**Selecting from crystals that contain fluorine by minimum direct gap**

Problem: find one of 11 crystals that contain fluorine with a minimum direct gap of 6.18 eV, allowing 0.20 eV. Calculations use LDA in GPAW 26.7.0, one candidate at a time. These calculations start from structures relaxed with PBE.

The table lists the known mean atomic mass of every candidate.

| candidate | mean atomic mass (u) |
|---|---|
| TiPb3F10 (Pmmm) | 61.39 |
| PbClF (P4/nmm) | 87.22 |
| ZnHgF4 (I4_1/amd) | 56.99 |
| Ba2MgF6 (P-3m1) | 45.88 |
| HfPb3F10 (Pmmm) | 70.72 |
| ZnCdF4 (I4_1/amd) | 42.30 |
| LiMgAlF6 (P-31c) | 19.14 |
| ZrPb3F10 (Pmmm) | 64.49 |
| CaLiAlF6 (P-31c) | 20.89 |
| KAlF4 (I-4m2) | 23.68 |
| Ta3O7F (Cmmm) | 61.26 |

Among crystals that contain fluorine, a higher mean atomic mass mostly goes with a smaller minimum direct gap, according to earlier results. The search uses this rule.

The first candidate is ZnCdF4. Its minimum direct gap comes out as 2.65 eV. The result is below target, so a lower mean atomic mass is called for. CaLiAlF6 has 20.89 u and comes out at 7.33 eV. A linear estimate based on the last two runs points to a mean atomic mass of about 26.15 u. KAlF4, at 23.68 u, is the nearest remaining choice and gives 6.08 eV. This is the required crystal. The search took three runs.